We want the band gap of Mg4TeSe3 (R3m) at 1.40 eV, within 0.01 eV. Calculations with PBE in the unnamed plane-wave code tell us which biaxial strain in the (0001) plane achieves this. Runs are available at -3, -2, -1 and 0 % and at no other setting, so the answer must be one of these.

The first run, at -1 %, gives 1.49 eV. That is too high, and one run does not show which way to go, so we try -2 %. It gives 1.44 eV. A straight line through the last two runs reaches the target at about -2.8 %. The nearest available setting is -3 %, which gives 1.37 eV. The target, 1.40 eV, lies between the results for -3 % and -2 %, but neither is within the tolerance. The closest is -3 %, with 1.37 eV. A straight line between the two results reaches the target at about -2.6 %.